To identify which of 11 crystals of three elements has a volume per atom of 14.4 Å³ within 0.9 Å³, we compute the volume per atom of individual candidates sequentially with PBE in VASP 6.6.1. The table below lists the previously known mean atomic mass of each candidate.

```
candidate         structure  mean atomic mass (u)
ZnPb2N2                Pmmn                   102
Si2BiTe5               P3m1                   113
In3BAs4               P-43m                    82
BaNbI6                Fm-3m                   124
PrBe3Si                C2/m                    39
Ti4Bi2Te              P-4m2                   105
Rb3LuBe2             P6/mmm                    75
Y3NbN4                 P6mm                    52
SiGe2C2              P4/mmm                    39
CaCdF4               P4/mmm                    38
YRuW3      cubic perovskite                   148
```

Among crystals of three elements, previous calculations indicate that a higher mean atomic mass generally accompanies a larger volume per atom, and the selection is made accordingly.

The initial candidate, In3BAs4, returns a volume per atom of 25.0 Å³. The result being too high, the search proceeds to Y3NbN4, whose mean atomic mass of 52 u is lower. It returns 26.9 Å³. For Y3NbN4, the value departed from the target against expectation, so the mean atomic mass alone does not determine the outcome. The search proceeds nonetheless. With the result too high, CaCdF4 is selected for its lower mean atomic mass (38 u). Its calculated value is 13.9 Å³. Its result meets the target of 14.4 Å³, so this is the crystal that was looked for.